**Tuning the Fermi velocity of TaC (rock salt) by biaxial strain in the (001) plane**

Using PBEsol in the unnamed code, we search for the biaxial strain in the (001) plane that gives TaC (rock salt) a Fermi velocity of 9.50 ×10⁵ m/s, within 0.02 ×10⁵ m/s. Calculations were possible only at -1.6, -0.8, 0, +0.8 and +1.6 %.

The first run, at -1.6 %, gives 9.77 ×10⁵ m/s.
Because the starting setting was already at the edge of the range, a result that is too high leaves the search with only one direction to move in. Trying -0.8 % next gives 9.69 ×10⁵ m/s.
A straight line through the last two runs reaches the target at about +1.10 %. The nearest available setting is +0.8 %, which gives 9.51 ×10⁵ m/s.
That is close enough to the target of 9.50 ×10⁵ m/s, and the search stops after three runs.